The aim is to find the strain along [001] under uniaxial stress at which the volume per atom of SrTiO3 (cubic perovskite) reaches 12.248 Å³, within 0.005 Å³. This is determined by a series of PBE calculations in Quantum ESPRESSO. Within this study, a crystal can be evaluated at 0, +0.5, +1 and +1.5 % only.

The search begins at +1.5 %, where the result is 12.313 Å³.

So far the value is too high. It is known that stretching a crystal usually gives it more volume. The search therefore moves to +0.5 %, and the result is 12.248 Å³.

This agrees with the target of 12.248 Å³ within the tolerance, and the search ends after two runs.